**Screening single layers by electron affinity**

Here, 14 single layers are candidates. One of them should have an electron affinity of 6.188 eV, within 0.080 eV. The candidates are calculated one by one with PBEsol, using GPAW 26.7.0. For each candidate, band gap has already been calculated. The results are given in the table.

```
candidate,band gap (eV)
Si5C3,1.29
In2SbBr,1.09
GeAs,1.45
ZrSnSe2S2,0.00
WMo2Te6,1.17
GeBr2,2.22
Zr2SeS3,0.66
ZrHf2SnS8,0.86
CaHgCl4,2.76
CaMg4ZnCl12,4.90
ZnGeCl6,2.63
CoPS4,0.76
Zn3NiBr8,0.95
Na2ReBr6,1.05
```

Earlier results are available for single layers. They show that those with a larger band gap mostly have a smaller electron affinity, and the candidates are chosen accordingly. The first candidate is WMo2Te6. Its electron affinity comes out as 3.715 eV. Too low a value is found. Next comes ZrSnSe2S2, whose band gap is smaller, at 0.00 eV. The result is 6.240 eV. The crystal sought has therefore been found.